For InBiS2 (P-6m2), we look for the pressure that gives a lattice parameter c of 8.715 Å, to within 0.008 Å. Each run is a PBEsol calculation in VASP. The choice is restricted to 0, 1.5, 3 and 6 GPa, since these are the only settings at which a run can be made.

The first run, at 0 GPa, gives 8.801 Å. So far the value is too high. Physics gives a clear hint here: pressure usually shortens the lattice parameters. Following that hint, we move to 3 GPa and obtain 8.737 Å.

The result has moved towards the target without reaching it, so we go further, to 6 GPa, and find 8.696 Å. Linear interpolation between 3 GPa and 6 GPa suggests the target of 8.715 Å would be reached at about 4.6 GPa, but that is not one of the available settings. Neither 3 GPa nor 6 GPa lands within the tolerance. The closer one is 6 GPa, which gives 8.696 Å.